For Zn2BeSeS2 (Imm2), the thickness of a film with (010) faces is sought at which the mean nearest-neighbour distance comes to 2.196 Å, with a tolerance of 0.001 Å. Each run is an r2SCAN calculation in VASP. Calculations are available only at 5.6, 11.1, 16.7 and 22.2 Å.

The first run, at 22.2 Å, gives 2.198 Å. A value that is too high at the extreme setting of the range leaves only one direction open. The search continued with 16.7 Å and obtained 2.195 Å. This meets the target 2.196 Å within the tolerance, and no further run is needed.